### On the choice of strain along [010] under uniaxial stress that gives Zr2TiTa5Si4 (Cmm2) a desired volume per atom

The question here is at which strain along [010] under uniaxial stress the volume per atom of Zr2TiTa5Si4 (Cmm2) reaches 16.237 Å³, within 0.010 Å³, and calculations with PBEsol in VASP are used to answer it. It should be kept in mind that the available settings are restricted to -3, -2, -1 and 0 %, and no calculation can be performed between or beyond them.

We begin at 0 %, where the calculation gives 16.395 Å³. It is known that stretching a crystal usually gives it more volume. With the current value too high, this fixes the side on which the search must continue, and the run with -1 % returned 16.313 Å³. Drawing a straight line through the last two points, one expects the target near -1.9 %. The run at -2 %, the nearest setting to this, yields 16.230 Å³. This lies within the tolerance, and the search ends here.